Finding the biaxial strain in the (111) plane that gives CdTe (zinc blende) a chosen minimum direct gap

For CdTe (zinc blende), the minimum direct gap is to reach 0.586 eV, within 0.002 eV. The biaxial strain in the (111) plane needed for this is found with PBE calculations in FLEUR MaX-R8.1. Runs are available only at -1, 0, +1 and +2 %.

The search starts at +1 %. This gives 0.497 eV. The result is too low, but one run cannot show which way to move. A second run at +2 % gives 0.437 eV.

The result is further from the target than before. The search turns to 0 %, on the other side. It gives 0.580 eV. The value moved toward the target but did not reach it. So the next run is at -1 %, further along. It gives 0.586 eV. The result is close enough to the target. The search took four runs.